Question: which of 12 crystals that contain iodine has a band gap of 2.3 eV, within 0.2 eV? The band gap is calculated for one candidate at a time with r2SCAN+rVV10 in VASP.

Known volume per atom per candidate, taken from previous calculations:

| candidate | structure | volume per atom (Å³) |
|---|---|---|
| Ag2PbPI | P3m1 | 26.34 |
| Ag2PbBiI | P3m1 | 30.76 |
| PtIClO8 | R3 | 14.18 |
| H2SeC6S2I2 | P-1 | 17.49 |
| GeI2 | CdI2 type | 35.65 |
| H2C9S2I2N2 | P-1 | 15.64 |
| LiI | rock salt | 26.61 |
| LiI | I4/mmm | 31.37 |
| LaAsI6 | R3 | 42.09 |
| TlI | Cmcm | 38.51 |
| FeI2 | CdI2 type | 31.10 |
| HgI | I4/mmm | 35.54 |

Among crystals that contain iodine, those with a larger volume per atom have mostly had a larger band gap in earlier results. The choice follows this trend.

Run 1: H2C9S2I2N2. Result 1.5 eV. A larger volume per atom should raise the result. Candidate H2SeC6S2I2 (17.49 Å³) gives 0.0 eV. The result for H2SeC6S2I2 moved away from the target, against the rule of thumb. The volume per atom is not all that counts. Being below the target, this result points to a crystal with a larger volume per atom. Ag2PbBiI, whose volume per atom is 30.76 Å³, gives 0.4 eV. Since the value is below the target, LaAsI6 follows, with its larger volume per atom of 42.09 Å³. It gives 2.7 eV. Straight-line estimate: volume per atom 40.12 Å³. Next: TlI, at 38.51 Å³. Result 2.4 eV. That matches the target within tolerance. The search ends with this crystal.